Determination of the thickness of a film with (110) faces at which Fe (bcc) attains a prescribed net spin moment per atom

Runs at different values of the thickness of a film with (110) faces were performed with PBE in FLEUR in order to bring the net spin moment per atom of Fe (bcc) to 2.46 μB, within 0.01 μB. The geometries were not relaxed in these calculations but had been optimized earlier with PBEsol. The set of settings for which runs are possible is limited to 5.9, 7.9, 9.8 and 11.8 Å.

The initial run is performed at 9.8 Å and gives 2.25 μB. The result falls short of the target. The direction of change cannot be inferred from one run alone, so a second run is made at 7.9 Å. It gives 2.29 μB.

The target has not yet been reached in the direction taken, and the search is continued at 5.9 Å, where 2.46 μB is obtained. The target value, 2.46 μB, is thus reached within the tolerance, and the search was stopped.